Sheets that contain tellurium screened by ionisation energy

Question: which of the 13 sheets that contain tellurium has an ionisation energy of 5.460 eV, within 0.040 eV? The ionisation energy is calculated with PBE+D3(BJ) in GPAW, one candidate at a time.

The table lists the band gap of each candidate as obtained in earlier calculations.

```
candidate	form	band gap (eV)
Bi4Sb2Te9	single layer	0.9
BiSb3Te6	3 layers	0.3
Bi4Te2Se3S	2 layers	0.4
GaTe	turned 180°, Te over a hollow	0.9
Sb6Te8S	single layer	0.6
BiSbTeSe2	parallel, Se over Sb	0.7
Ga2In4TeSe5	2 layers	0.9
PtTe2	parallel, Te over Te	0.3
BiSb3Te4Se2	2 layers	0.4
Bi2TeSe2	parallel, Se over Se	0.9
In3TeSeS	2 layers	1.0
In6Te2Se3S	single layer	1.6
Ga2Te2ICl	2 layers	1.6
```

Earlier results for sheets that contain tellurium show that those with a larger band gap mostly have a higher ionisation energy. This guides the choice among the candidates. Starting with In6Te2Se3S, the ionisation energy comes out as 5.814 eV. The result exceeds the target. Next: In3TeSeS, whose band gap is smaller (1.0 eV). Result: 5.447 eV. The target is 5.460 eV, and this crystal meets it. Total: two runs.